### Searching crystals that contain carbon for a target longitudinal speed of sound

We have 14 crystals that contain carbon and want one whose longitudinal speed of sound is 5.89 km/s, give or take 0.20 km/s. We calculate the longitudinal speed of sound for one candidate after another with PET-MAD-S 1.6 in UPET.

Here is the mean atomic mass for all the candidates, known before we begin:

| candidate | structure | mean atomic mass (u) |
|---|---|---|
| Ti3CN2 | C2/m | 30.60 |
| LaRuC | P4/nmm | 84.00 |
| Mg3GaC | Pm-3m | 30.93 |
| V4C3 | Cmmm | 34.26 |
| Si4PbC5 | I-4 | 37.96 |
| Si5Ge2C3 | P3m1 | 32.17 |
| Ta4NbMoC6 | Cm | 82.06 |
| Hf2Ti3C5 | R-3m | 56.06 |
| Si4GeC5 | I-4m2 | 24.50 |
| AlWC2 | P3m1 | 58.71 |
| Ta2Nb2CN3 | Cm | 75.22 |
| YHfC2 | R-3m | 72.85 |
| Nb6Si2CN3 | Amm2 | 55.64 |
| Si4GeSnPbC5 | Pm | 47.58 |

Earlier results for crystals that contain carbon show that those with a higher mean atomic mass mostly have a lower longitudinal speed of sound. We use that to pick which candidate to try. The first candidate is Si5Ge2C3, which gives 7.82 km/s. Since we're above the target, we try Hf2Ti3C5, with its higher mean atomic mass of 56.06 u. It gives 7.45 km/s. Too high. We move to a higher mean atomic mass and take Ta2Nb2CN3, whose mean atomic mass is 75.22 u. It gives 6.28 km/s. If we draw a straight line through the last two points, the target sits near a mean atomic mass of 81.61 u. The closest remaining candidate is Ta4NbMoC6, at 82.06 u, and it gives 5.97 km/s. Here we find it: this is the crystal we are after.